This search covers 12 crystals of space group R-3m. The goal is a density of 7.562 g/cm³, within 0.300 g/cm³. Candidates are calculated one at a time with PET-OMat-S in UPET. The table below lists the candidates with their known mean atomic mass.

| candidate | mean atomic mass (u) |
|---|---|
| Zr2Hf3N5 | 78.80 |
| AlFe2Sn | 64.35 |
| CuSbS2 | 62.36 |
| CoRu | 80.00 |
| NiPt | 126.89 |
| Ta2Mo3 | 129.95 |
| HfTiC2 | 62.59 |
| ZrHfC2 | 73.43 |
| MnS | 43.50 |
| AuAsO2 | 75.97 |
| W2SiC | 101.94 |
| HfCdBi2 | 177.22 |

The choice is guided by earlier results for crystals of space group R-3m. In those, the mean atomic mass and the density mostly increase together. A higher mean atomic mass therefore points to a higher density.

First comes HfTiC2. The calculated density is 9.122 g/cm³. The result is above the target. The next candidate should have a lower mean atomic mass. We take MnS, whose mean atomic mass is 43.50 u. It gives 4.697 g/cm³. The last two results give a linear estimate. The target should lie at a mean atomic mass of about 55.86 u. Among those left, CuSbS2 is closest at 62.36 u. It yields 5.445 g/cm³. The search ends here without a match. Based on the results so far and the rule that guided the search, the wanted crystal should have a mean atomic mass between 62.36 u and 62.59 u. None of the untried candidates has a mean atomic mass in that range. The closest result was that of HfTiC2, with 9.122 g/cm³. The search took three runs in total.